The task is to find the strain along [100] under uniaxial stress that puts the uniaxial stress of In2Ge2O7 (C2/m) at -1.91 GPa, with a tolerance of 0.20 GPa. We calculate with PET-OMat-S, using UPET. The available settings are -1.6, -0.8, +0.8 and +1.6 %. There are no runs at any other setting.

We start at +1.6 %. That gives 1.98 GPa.

We know that more stretching needs more tensile stress. With the current value too high, that points to -0.8 %, and the run there gives -0.98 GPa.

A straight line through the last two runs reaches the target at about -1.55 %. The nearest available setting is -1.6 %, which gives -1.93 GPa.

This lies within the tolerance of the target, and the search is done.